Among 11 crystals of three elements, I wanted to find one with a minimum direct gap of 8.08 eV, allowing 0.20 eV. Rather than calculating all of them, I computed the minimum direct gap with AK13 in VASP for one candidate after another. Before these calculations, I relaxed the structures with a different method, HSE06.

I list here the mean atomic mass of the candidates, a quantity already available for all of them.

| candidate | mean atomic mass (u) |
|---|---|
| AlInP2 (P3m1) | 51 |
| CaGe2O5 (C2/c) | 33 |
| SrWO4 (I4_1/a) | 56 |
| Sr3SiO (Imma) | 61 |
| InAlN2 (P3m1) | 42 |
| AlInAs2 (P3m1) | 73 |
| GaBiO3 (Cm) | 65 |
| MgSiO3 (R-3) | 20 |
| W2SO5 (P4mm) | 60 |
| HgPbSe2 (P-4m2) | 141 |
| Cd2SnO4 (Pbam) | 58 |

My choice is guided by earlier results for crystals of three elements, in which those with a higher mean atomic mass mostly show a smaller minimum direct gap.

For Sr3SiO, the first candidate, I obtain 0.98 eV.

This is too low, so I turned to a crystal with a lower mean atomic mass: MgSiO3, whose mean atomic mass is 20 u. It gives 8.15 eV.

I stop here, since this crystal meets the target of 8.08 eV.